A target volume per atom among crystals of two elements

The question is which of 9 crystals of two elements has a volume per atom of 30.84 Å³, within 0.60 Å³. We calculate the volume per atom with PBE in VASP 6.6.1, one candidate at a time.

What we already know for every candidate is the mean atomic mass, listed here.

```
candidate	structure	mean atomic mass (u)
In6O	P-3m1	100.7
CsCo3	Cu3Au type	77.4
Al2Si	P4_2/mmc	27.3
Sb2Se3	P4_2/nnm	96.1
P3C	Pm-3n	26.2
Zr3B	Cu3Au type	71.1
Zn2S	P-4m2	54.3
KSi2	R3m	31.8
KLu	rock salt	107.0
```

Earlier results for crystals of two elements show that those with a higher mean atomic mass mostly have a larger volume per atom. That gives us a way to choose the next candidate.

1. So we try Zr3B first, and the volume per atom is 17.92 Å³.
2. The result is below the target, so we pick a crystal with a higher mean atomic mass, namely KLu at 107.0 u, and get 45.25 Å³.
3. Fitting a straight line through the last two results gives a mean atomic mass near 88.1 u. We pick Sb2Se3, at 96.1 u, the nearest one left, and get 30.73 Å³.

This is close enough to the target of 30.84 Å³, so the search can stop with this crystal.